Question: which of 14 crystals that contain silver has a maximum zone-centre phonon frequency without LO shift of 182.9 cm⁻¹, within 8.0 cm⁻¹? Maximum zone-centre phonon frequency without LO shift was calculated one candidate at a time with r2SCAN in GPAW 26.7.0. Candidates with their known mean atomic mass:

```
candidate,mean atomic mass (u)
Ca3Ag3AsP2 (P-6),64.5
NaAg2 (cubic Laves),79.6
CdAg2SiS4 (I-42m),60.6
InAg3 (P-3m1),109.6
ZnCuAgSnS4 (I-4),60.5
AgW (CsCl type),145.9
AlAg (CsCl type),67.4
Ag3SI (R3),96.5
YAg (CsCl type),98.4
InCd2AgSe4 (I-42m),95.4
LaAg (CsCl type),123.4
K2Ag2TeSe (P4mm),83.4
ScAg (CsCl type),76.4
GaAgSe2 (I-42d),83.9
```

In crystals that contain silver, the mean atomic mass and maximum zone-centre phonon frequency without LO shift have mostly moved in opposite directions in earlier results: a higher mean atomic mass, a lower maximum zone-centre phonon frequency without LO shift. That is used to pick the next candidate. I started with K2Ag2TeSe. Result: 140.6 cm⁻¹. Too low. Moving to a lower mean atomic mass, I ran ScAg (mean atomic mass 76.4 u) and got 164.5 cm⁻¹. Linear estimate from the last two points: mean atomic mass about 71.0 u. Nearest candidate left: AlAg at 67.4 u. Result: 187.7 cm⁻¹. That is close enough to 182.9 cm⁻¹ to be within the tolerance, so this crystal is the one sought.